# Finding the biaxial strain in the (001) plane that gives Sr2HfTiO6 (P4/mmm) the wanted mean nearest-neighbour distance

Calculations with MACE-MPA-0 in MACE were used to determine the biaxial strain in the (001) plane for which Sr2HfTiO6 (P4/mmm) reaches a mean nearest-neighbour distance of 2.1780 Å, within 0.0020 Å. Calculations are available only at -1.5, 0, +1.5 and +3 %, so the answer is limited to these settings.

The search began at 0 %, where the value is 2.1613 Å.

Given that stretching a crystal usually moves its atoms apart, a value that is too low points toward +1.5 %, and the run there gave 2.1770 Å.

This is within the tolerance, which ends the search after two runs.